### InAlN2 (P-4m2): finding the pressure that gives a chosen band gap

I looked for the pressure at which InAlN2 (P-4m2) has a band gap of 2.306 eV, allowing 0.009 eV either way, and used HSE06@PBE in GPAW for every run. I took the crystal structures as relaxed with PBEsol and did not relax them again. The available settings are 0, 1.5, 3 and 6 GPa. No runs are possible between or beyond these values.

My first run was at 0 GPa. It gave 2.253 eV.

Starting from the extreme setting gave a result below the target, so there was only one direction left to go. I moved to 3 GPa, and the result was 2.348 eV.

Following a straight line through the last two runs leads to about 1.7 GPa. The nearest available setting, 1.5 GPa, gave 2.302 eV.

Since this lies within the tolerance, no further runs were needed. The search took three runs in total.